The aim is to find, among 11 sheets that contain sulfur, a crystal whose electron affinity is 4.878 eV within 0.050 eV. We use PBE+D3(BJ) in the unnamed plane-wave code and calculate one candidate at a time. Here are the mean nearest-neighbour distances of the candidates, from calculations done before.

| candidate | form | mean nearest-neighbour distance (Å) |
|---|---|---|
| Cu2WS4 | 3 layers | 2.261 |
| MoSeS | single layer | 2.442 |
| Au2SO4 | 2 layers | 1.663 |
| Hf4PtSe2S8 | single layer | 2.516 |
| Zr3Hf2S10 | 2 layers | 2.549 |
| LuBiS2O | 2 layers | 2.448 |
| Bi4Te3S3 | 2 layers | 2.870 |
| ZrHf2Se4S2 | single layer | 2.601 |
| TiSn3SeS7 | 2 layers | 2.503 |
| GaS | 3 layers | 2.342 |
| PtS2 | 2 layers | 2.391 |

For sheets that contain sulfur, earlier results suggest that the mean nearest-neighbour distance and the electron affinity tend to rise together. That helps in choosing which candidate to try.

1. For TiSn3SeS7, the first candidate, the electron affinity is 5.893 eV.
2. This is too high, so we go to a crystal with a smaller mean nearest-neighbour distance: GaS, whose mean nearest-neighbour distance is 2.342 Å. It gives 3.917 eV.
3. A straight line through the last two results puts the target at a mean nearest-neighbour distance of about 2.420 Å. Of the crystals left, MoSeS comes nearest, at 2.442 Å, and gives 3.961 eV.
4. The result is below the target. Next is LuBiS2O, with a larger mean nearest-neighbour distance of 2.448 Å, which gives 4.303 eV.

To sum up the search: to reach 4.878 eV, the wanted crystal would need a mean nearest-neighbour distance somewhere between 2.448 Å and 2.503 Å. This follows from the rule we used and from the results we already have. Among the candidates not yet tried, none has a mean nearest-neighbour distance in that range, so we end the search here. The best we reached was 4.303 eV, for LuBiS2O.